### Volume per atom across crystals of space group Cmcm

We look for a crystal among 11 crystals of space group Cmcm with a volume per atom of 17.741 Å³. A deviation of up to 0.300 Å³ is accepted. Each candidate is calculated separately with the unnamed code at the PBEsol level. The mean atomic mass is already known for every candidate. It is listed below.

| candidate | mean atomic mass (u) |
|---|---|
| MgZn3Ag2 | 72.70 |
| Al4O5 | 20.88 |
| NiMoO4 | 36.44 |
| Al2Cu | 39.17 |
| Al3NiCuIr | 65.90 |
| BaCaSO | 56.37 |
| Ti3Ru | 61.17 |
| VGa | 60.33 |
| Li2CrO4 | 18.55 |
| BaSr2O3 | 60.09 |
| MgAu2P | 112.30 |

Earlier results for crystals of space group Cmcm show a trend. Those with a higher mean atomic mass mostly have a larger volume per atom. We use this to guide the choice.

For Al2Cu, the first candidate, we get 14.245 Å³. Too low. We move to a higher mean atomic mass and try Al3NiCuIr (65.90 u). The result is 13.044 Å³. The result for Al3NiCuIr moved away from the target, against the rule of thumb. So the mean atomic mass is not all that matters. Since the value is too low, we look for a higher mean atomic mass. MgAu2P has 112.30 u. It gives 17.914 Å³. The result is close enough to the target. So this crystal is the one we wanted.